Target: a shear modulus of 25.42 GPa, within 2.00 GPa, from a pool of 8 crystals that contain indium. Each run covers one candidate, using PBEsol in the unnamed plane-wave code.

The table below lists the formation energy for each candidate, as known from earlier calculations.

```json
[
  {"candidate": "Sc2AlInN4", "structure": "R-3m", "formation energy (eV/atom)": -1.2348},
  {"candidate": "InCuAg2", "structure": "I-4m2", "formation energy (eV/atom)": 0.0073},
  {"candidate": "GaIn3As3P", "structure": "Amm2", "formation energy (eV/atom)": -0.2171},
  {"candidate": "GaInAsP", "structure": "Pmm2", "formation energy (eV/atom)": -0.2551},
  {"candidate": "ZrInNi2", "structure": "P6_3/mmc", "formation energy (eV/atom)": -0.4346},
  {"candidate": "AlGa2In3Sb6", "structure": "C222", "formation energy (eV/atom)": -0.0843},
  {"candidate": "Al2In2BiP3", "structure": "Amm2", "formation energy (eV/atom)": -0.1759},
  {"candidate": "Ga3In2AsN4", "structure": "P1", "formation energy (eV/atom)": -0.1926}
]
```

Guiding the search is a trend seen earlier in crystals that contain indium, whose members with a higher formation energy mostly show a lower shear modulus. The first candidate is Sc2AlInN4, with a shear modulus of 124.07 GPa. Too high. Moving to a higher formation energy, we try Al2In2BiP3 (-0.1759 eV/atom) and get 29.51 GPa. The linear estimate from the last two results is a formation energy of about -0.1301 eV/atom. AlGa2In3Sb6, with -0.0843 eV/atom, is nearest among those left and gives 24.06 GPa. This crystal is the one sought, so the search ends after three runs.